At which biaxial strain in the (001) plane does the strain normal to the plane of CaMoO4 (I4_1/a) reach 0.7 %, within 0.2 %? LDA calculations in SIESTA answer this. You can run the calculation at -2, -1, +1 and +2 %, but at no other setting.

The run at +1 % comes first and returns -0.8 %. The value so far is too low. Since a crystal that is stretched in a plane usually gets thinner across it, the next setting is -1 %, which gives 0.8 %. The result is close enough to 0.7 %, and the search ends here.